Among 15 elemental crystals, we look for one with a longitudinal speed of sound of 5.57 km/s, within 0.20 km/s. The longitudinal speed of sound is calculated with r2SCAN in VASP for one candidate after another. Earlier calculations give the following values of volume per atom for the candidates.

| candidate | structure | volume per atom (Å³) |
|---|---|---|
| Ag | P6_3/mmc | 17.34 |
| Ru | hcp | 13.49 |
| As | bcc | 18.70 |
| Fe | hcp | 9.88 |
| Rh | P6_3/mmc | 13.79 |
| Pm | fcc | 34.54 |
| Ru | fcc | 13.60 |
| Cu | R-3m | 11.48 |
| Cu | fcc | 11.46 |
| Sb | bcc | 26.86 |
| Au | hcp | 17.60 |
| La | P6_3/mmc | 37.43 |
| Te | P3_221 | 36.14 |
| Pb | diamond | 41.92 |
| Si | Cmcm | 21.65 |

A useful guide comes from earlier results for elemental crystals. Those with a larger volume per atom mostly have a lower longitudinal speed of sound, so we pick candidates with this in mind.

1. Starting with Sb, we obtain 3.65 km/s.
2. Since we are below the target, we choose a crystal with a smaller volume per atom. Ag, at 17.34 Å³, gives 3.72 km/s.
3. This is too low, so we turn to a crystal with a smaller volume per atom: Cu (fcc), whose volume per atom is 11.46 Å³. It gives 5.12 km/s.
4. We fall short of the target, so the next candidate is Fe, with a smaller volume per atom of 9.88 Å³. Its result is 7.89 km/s.

The search stops here without finding the crystal. The rule we followed, together with what we have computed, points to a volume per atom between 9.88 Å³ and 11.46 Å³, but no candidate left to try has a value there. Of the crystals examined, Cu (fcc) came nearest, with 5.12 km/s.